Target: a volume per atom of 17.24 Å³, within 0.60 Å³. Candidates: 16 crystals that contain aluminium. Method: MACE-MPA-0 in MACE, one candidate per run. For all candidates the mean atomic mass is available in advance:

```
candidate     structure  mean atomic mass (u)
Zn2AlInO5      P6_3/mmc                  39.2
CaAlCdSi2          P3m1                  47.1
Y2Sc2AlInSb6       P2/m                  95.0
Al5SbP4             I-4                  38.1
LaSc3Al4O12       Im-3m                  28.7
ScAl4InN6            Cm                  29.3
YSc2Al2As5          R3m                  60.7
La3Al2Ga2Cl          Cm                  80.7
BaTiAlBO6            R3                  31.9
Al3FeCo2Ni2        I4mm                  46.5
Al3Ag            I4/mmm                  47.2
Be2AlGa3O8           Pm                  27.3
Al2Ga5InN8        P-42m                  39.3
TiAlCoIr           Pmmm                  81.5
YAlN2            P4/nmm                  36.0
Zn2Al3InO8         R-3m                  32.5
```

Among crystals that contain aluminium, a higher mean atomic mass has mostly been found together with a larger volume per atom in earlier results. This trend is used to select candidates.

The search starts with YSc2Al2As5, which gives 20.56 Å³. Since the value is above the target, Al3Ag is chosen next for its lower mean atomic mass of 47.2 u. It yields 16.91 Å³. Al3Ag meets the target with 16.91 Å³, after two runs.